The question here is which strain along the line at right angles to a shortest lattice vector under uniaxial stress brings the band gap of GeBiSbTe4 (single layer) to 0.318 eV, within 0.004 eV. We answer it with LDA calculations in PySCF. The crystal structures were relaxed beforehand with PBE, a different method from the one used for these values. Only -2, -1, 0, +1 and +2 % are available as settings for the runs.

At +2 %, the first calculation comes out at 0.203 eV. The opening run sat at one end of the range of settings, and its value was too low. With only one direction left to explore, we move to 0 %, which produces 0.306 eV. That was a step the right way, but not a big enough one. At −1 %, further along, the result is 0.328 eV. The target of 0.318 eV turns out to lie in a gap between two neighbouring settings, −1 % and 0 %. Neither result is within the tolerance, so no setting qualifies. The closer one is −1 %, with 0.328 eV, and a straight-line estimate between them places the target at about −0.5 %.